Adjusting thickness of a film with (10-10) faces to reach a chosen density of states near the Fermi level in YAuSn (P6_3mc)

At which thickness of a film with (10-10) faces does the density of states near the Fermi level of YAuSn (P6_3mc) come to 1.036 states/eV per atom, within 0.030 states/eV per atom? Calculations with PBE, run in VASP, are used to settle this. Runs are possible only at the following settings: 4.1, 8.2, 12.2 and 16.3 Å.

The first run, at 12.2 Å, gives 0.476 states/eV per atom. The value lies below the target. Since one run alone does not reveal the direction, a second run is made at 4.1 Å, which gives 1.035 states/eV per atom. The value is close enough to the target, and the workflow ends the search at this point.